Question: at which strain along [001] under uniaxial stress does the minimum direct gap of CsSnIBr2 (Amm2) reach 0.28 eV, within 0.01 eV? The answer is obtained from rSCAN calculations in VASP. The calculations used structures previously relaxed with PBEsol. Calculations are available only at -2, -1, 0, +1 and +2 %.

Run 1: 0 %, result 0.22 eV. The value falls short of the target. One run does not show which way to go, so the next is at +2 %, giving 0.28 eV. This meets the target: at +2 %, the value is 0.28 eV. The search took two runs.